Finding the pressure at which NaPTeSe (P3m1) reaches a target lattice parameter a

Question: at which pressure does the lattice parameter a of NaPTeSe (P3m1) reach 4.310 Å, within 0.009 Å? Calculations with PBEsol in GPAW answer it. Runs are possible only at 0, 1.5, 3 and 4.5 GPa.

Starting at 1.5 GPa, the calculation returns 4.385 Å.

The current result is too high. It is known that pressure usually shortens the lattice parameters. This points to 3 GPa, which gives 4.334 Å.

The step moves toward the target but stops short, so we go further, to 4.5 GPa, and obtain 4.291 Å.

3 GPa and 4.5 GPa sit next to each other in the list of settings. Their results enclose 4.310 Å, but each misses it by more than the tolerance. The search stops here with 4.5 GPa as the closest, at 4.291 Å. A straight line between the two points crosses the target near 3.8 GPa.